Determination of the biaxial strain in the (0001) plane that gives AlGaIn4As6 (P3m1) a specified mean nearest-neighbour distance

The question considered here is the biaxial strain in the (0001) plane at which AlGaIn4As6 (P3m1) attains a mean nearest-neighbour distance of 2.5514 Å, with a tolerance of 0.0010 Å. Calculations with PET-OMAD-S, carried out in UPET, are used to answer it. Calculations are available only at 0, +0.8, +1.6 and +2.4 %.

Initially, a run is made at +1.6 %. It returns 2.5602 Å.

Because stretching a crystal usually moves its atoms apart, a value that is too high points to +0.8 % as the next setting. This run gives 2.5519 Å.

With this result inside the tolerance, the search is complete after two runs.